Finding the share of Au replaced by Pd at which NaAuPb (Fmmm) reaches a target volume per atom

At which share of Au replaced by Pd does the volume per atom of NaAuPb (Fmmm) reach 22.3 Å³, within 0.1 Å³? Calculations with PBEsol in the unnamed plane-wave code answer this. Runs can only be done at 0, 25, 50, 75 and 100 %. Nothing in between is available.

Starting at 50 %, the calculation returns 22.8 Å³.
With the value too high and no trend from one run, the next calculation at 75 % gives 22.4 Å³.
This meets the tolerance, which ends the search after two runs.